### The maximum gap near the Fermi level of germanium-doped crystals: a screening study

HSE06 calculations in the unnamed code, done one candidate at a time, are used to find which of 10 germanium-doped crystals has a maximum gap near the Fermi level within 0.100 eV of 1.025 eV.

For each candidate, the distance to the site's neighbours is available from earlier calculations:

```
candidate  crystal structure                      defect  mean distance to neighbours (Å)
Mg2InPN4              Pmn2_1  Ge-doped, cell of 64 atoms                             1.89
Mg3BN3              P6_3/mmc  Ge-doped, cell of 56 atoms                             1.75
Cd2SnO4                 Pbam  Ge-doped, cell of 28 atoms                             1.95
GaAgTe2                I-42d  Ge-doped, cell of 32 atoms                             2.75
CdCu2SiS4             Pmn2_1  Ge-doped, cell of 32 atoms                             2.23
TiFe4Si3              P4/mmm  Ge-doped, cell of 32 atoms                             2.39
SnPb3Se4              Pmn2_1  Ge-doped, cell of 32 atoms                             3.01
ZnSnO3                   R-3  Ge-doped, cell of 40 atoms                             2.28
SrSnO3                  Imma  Ge-doped, cell of 30 atoms                             1.93
NbInO4                  P2/c  Ge-doped, cell of 24 atoms                             2.05
```

We can use a trend from earlier results for germanium-doped crystals: those with a larger distance to the site's neighbours mostly show a smaller maximum gap near the Fermi level. The first candidate is Ge-doped GaAgTe2, and its maximum gap near the Fermi level comes out as 0.533 eV. The result is too low. Going to a smaller distance to the site's neighbours leads us to Ge-doped TiFe4Si3 (distance to the site's neighbours 2.39 Å), with a result of 1.068 eV. That is within the tolerance, so the search ends with this crystal.